The phonon-limited resistivity at 300 K of crystals of the WC type and the choice of a candidate

Calculations with PBEsol in the unnamed code are made for one candidate after another, to find which of 10 crystals of the WC type has a phonon-limited resistivity at 300 K of 25 μΩ cm within 1 μΩ cm. Values of Drude plasma energy from prior calculations are available for all candidates:

| candidate | Drude plasma energy (eV) |
|---|---|
| MoSb | 4.4 |
| AgPt | 7.0 |
| WSi | 3.9 |
| WGe | 3.6 |
| LiPt | 6.9 |
| YTe | 3.6 |
| WC | 3.3 |
| NbS | 6.3 |
| NbP | 2.3 |
| IrRu | 8.1 |

Earlier results for crystals of the WC type show that those with a higher Drude plasma energy mostly have a lower phonon-limited resistivity at 300 K. This guides the choice of candidates.

For the first candidate, MoSb, the phonon-limited resistivity at 300 K is found to be 21 μΩ cm.

The result falls short of the target, so the search turns to a lower Drude plasma energy. With WSi, whose Drude plasma energy is 3.9 eV, the value is 14 μΩ cm.

With WSi, the value moved the wrong way, despite the guide. The Drude plasma energy does not account for everything, and further candidates are calculated. As the value is below the target, NbP is tried next, having a lower Drude plasma energy (2.3 eV). It yields 25 μΩ cm.

This crystal is the one sought, and the search ends here.